### Determination of the biaxial strain in the (0001) plane at which Bi2Se (P-3m1) attains a target volume per atom

For Bi2Se (P-3m1), the biaxial strain in the (0001) plane giving a volume per atom of 32.29 Å³, with a tolerance of 0.02 Å³, was searched for. The calculations were carried out at the rVV10 level using the unnamed code. Only the settings -0.5, 0, +0.5 and +1 % can be used for the runs.

The starting point was 0 %, for which 32.47 Å³ was found.

So far the result is too high. It is known that stretching a crystal usually gives it more volume. Accordingly, −0.5 % is chosen as the next setting, and 32.30 Å³ is obtained. The target of 32.29 Å³ is thus met within the tolerance, and the search is ended after two runs.